The question is at which biaxial strain in the (0001) plane the volume per atom of Cu5Mo (R-3c) reaches 12.10 Å³, within 0.03 Å³. I answer it with PBEsol calculations in SIESTA. Only the following settings can be run: -1.5, 0, +1.5 and +3 %.

The first run, at +1.5 %, gives 12.34 Å³.

It is known that stretching a crystal usually gives it more volume. The value I have is too high, so I stepped to 0 % on the appropriate side and obtained 12.12 Å³.

That meets the target within tolerance. I ended the search after two runs.